We sought the strain along [100] under uniaxial stress at which the effective hole mass of ScGaN2 (P-4m2) reaches 1.243 mₑ to within 0.006 mₑ, using LDA calculations in SIESTA 5.4.2. Runs are available at 0, +1.5, +3 and +4.5 % and at no other settings.

An initial calculation at +4.5 % returned 1.329 mₑ. An extreme setting was used for the first run, and its value exceeded the target. The remaining candidates therefore all lay to one side of it. Moving to +1.5 % gave 1.242 mₑ. With 1.242 mₑ at +1.5 %, the target was met. In total, two runs were required. Interpolating between the runs, exactly 1.243 mₑ would be reached at about +1.53 %.